I looked for the strain along [11-20] under uniaxial stress at which Rh5B4 (P6_3/mmc) has a transverse strain of 0.832 %, within 0.080 %. The runs used PBEsol in Quantum ESPRESSO 7.5. The calculations can only be done at -2, -1, +1 and +2 %, so those are the values to pick from.

I began with a run at +2 %. It came out at -0.801 %.

The value so far is too low. We know that a crystal that is stretched in one direction usually shrinks across it. So I tried +1 % next. It gives -0.405 %.

A straight line through the two latest results hits the target near -2.1 %. The nearest setting is -2 %, and there the result was 0.861 %.

This lies within the tolerance of the target. The search took three runs.